### Finding a target isotopically pure lattice thermal conductivity at 300 K among crystals of space group R3m

Among 11 crystals of space group R3m, we look for one that reaches an isotopically pure lattice thermal conductivity at 300 K of 14.67 W/(m K), within 1.00 W/(m K), calculating each candidate with PBEsol in the unnamed plane-wave code.

Each candidate comes with a known mean atomic mass, as listed below:

| candidate | mean atomic mass (u) |
|---|---|
| In7Sb6As | 114.94 |
| Zn5Te2Se3 | 81.90 |
| Al7Sb6As | 71.03 |
| Al7Sb2As2P3 | 48.23 |
| Ga5As3P2 | 63.53 |
| Si3Ge5 | 55.93 |
| Ga7Sb6As | 92.40 |
| Ge11Sn3 | 82.50 |
| HfGe2N4 | 54.25 |
| GaIn6P7 | 69.68 |
| Cd5Te2Se2S | 100.73 |

To choose among the candidates, the search uses what earlier results show for crystals of space group R3m, namely that a higher mean atomic mass mostly comes with a lower isotopically pure lattice thermal conductivity at 300 K.

The search starts with Ge11Sn3, whose isotopically pure lattice thermal conductivity at 300 K comes out as 18.71 W/(m K). This is too high, so the next candidate has a higher mean atomic mass: Ga7Sb6As, with 92.40 u. It gives 18.14 W/(m K). A higher mean atomic mass should bring the value down, so we try Cd5Te2Se2S (100.73 u) and find 3.78 W/(m K). The results collected so far and the rule behind the search point to a mean atomic mass between 92.40 u and 100.73 u. The untried candidates do not reach into this window, so the search closes without a find. Of the crystals computed, Ga7Sb6As comes closest, with 18.14 W/(m K).